Calculations with PBEsol in VASP determine at which strain along [1-100] under uniaxial stress the volume per atom of Al2GaIn2P5 (R3m) reaches 22.41 Å³ within 0.02 Å³. Calculations are available only at 0, +1.2, +2.4 and +3.6 %.

At 0 %, the first run yields 22.27 Å³. The current value is too low, and stretching a crystal usually gives it more volume. Accordingly, +1.2 % is tried next and yields 22.40 Å³. The result matches the target of 22.41 Å³ within tolerance, and no further runs are needed.